This search looks among 8 crystals of space group P6_3mc for one whose volume per atom equals 24.40 Å³, within 0.70 Å³. Candidates are calculated one after the other with PBE+D3(BJ) in VASP 6.6.1. The following table gives the mean atomic mass of every candidate, which is known in advance.

| candidate | mean atomic mass (u) |
|---|---|
| GaTe | 98.66 |
| GaS | 50.89 |
| SnTe2 | 124.64 |
| SnO2 | 50.24 |
| GaInSeS | 73.89 |
| TaSbC2 | 81.68 |
| NbTeS | 84.19 |
| VPC2 | 26.48 |

Previous results for crystals of space group P6_3mc point to a common trend, in which candidates with a higher mean atomic mass mostly have a larger volume per atom. This trend is used to pick the next candidate.

The search begins with TaSbC2, which gives 17.68 Å³. The result is below the target. The search therefore moves to a crystal with a higher mean atomic mass, SnTe2 (124.64 u), which gives 30.46 Å³. From the last two points, a straight line predicts a mean atomic mass of roughly 104.27 u. The nearest remaining crystal is GaTe, with 98.66 u. It yields 29.87 Å³. The last result exceeds the target, so NbTeS is calculated next, with a lower mean atomic mass of 84.19 u. It gives 22.16 Å³. At this point the workflow stops. The rule used to choose candidates, together with the results gathered, places the wanted mean atomic mass between 84.19 u and 98.66 u. None of the candidates not yet computed has a value in that interval, so no further run is started. The nearest result was that of NbTeS, 22.16 Å³.